Which of the crystals that contain magnesium meets a minimum direct gap target

Target minimum direct gap 1.721 eV, tolerance 0.100 eV, among 11 crystals that contain magnesium. Calculations one candidate at a time, PBE+D3(BJ) in ABINIT 10.8.3. The crystal structures were relaxed beforehand with PBE. Each candidate's mean atomic mass is already available:

```
candidate           mean atomic mass (u)
Ca2Mg4Bi3As (Cm)                      88
MgSiO3 (C2/c)                         20
MgZn2Te3 (P3m1)                       90
Mg3ZnO4 (Pm-3m)                       25
MgZn2S3 (P3m1)                        42
MgCdSn2O6 (R3)                        47
Mg2HgTe2Se (I-4m2)                    97
MgZn2O3 (P3m1)                        34
MgZnO2 (P3m1)                         30
MgZn2Se3 (P3m1)                       65
Mg2SeS (P3m1)                         40
```

Earlier results for crystals that contain magnesium show that a higher mean atomic mass mostly goes with a smaller minimum direct gap. This guides the choice of the next candidate.

Starting with Mg2SeS, the minimum direct gap comes out as 2.658 eV.

Since the value is above the target, MgZn2Se3 follows, with its higher mean atomic mass of 65 u. It gives 1.411 eV.

A lower mean atomic mass should raise the result. Candidate MgCdSn2O6 (47 u) gives 1.692 eV.

The target was 1.721 eV, and this crystal meets it. Search stopped after three runs.